## Search for a target volume per atom among crystals that contain tellurium

Out of 12 crystals that contain tellurium, I wanted one whose volume per atom came to 21.0 Å³ within 0.4 Å³. I ran MACE-MPA-0 calculations in MACE, one candidate after another. The mean atomic mass of each candidate was already known and is listed below.

```
candidate    structure  mean atomic mass (u)
GeSnSb4Te8        C2/m                121.37
SnPbTeS             Pm                121.39
AlGaAg2Te4         I-4                102.86
AlGaTe2         I4/mcm                 87.98
Mg2TeSe          P-4m2                 63.80
SnTe2        CdI2 type                124.64
RbKPd3Te4         Fdd2                106.03
WTeO6             Pmma                 50.93
Zn3Te2S          I-4m2                 80.57
GaAuGeTeSe3         P1                100.55
TeS3             Im-3m                 55.95
Zn3PbTe2Se2         Pm                102.06
```

In earlier results for crystals that contain tellurium, the volume per atom was mostly larger when the mean atomic mass was higher, which I used to pick the next candidate.

I started with AlGaTe2, which gave 29.0 Å³. The result was above the target, so the next candidate needed a lower mean atomic mass. I chose WTeO6 (50.93 u), which gave 14.2 Å³. A straight line through the last two results put the target at a mean atomic mass of about 67.95 u. Of the crystals left, Mg2TeSe came nearest (63.80 u), and it gave 30.4 Å³. A linear estimate from the previous two results put the target at a mean atomic mass near 56.33 u. Next was TeS3, whose mean atomic mass of 55.95 u was the closest left, and it came out at 20.8 Å³. That was within the tolerance of the target, so this crystal was the one I was looking for.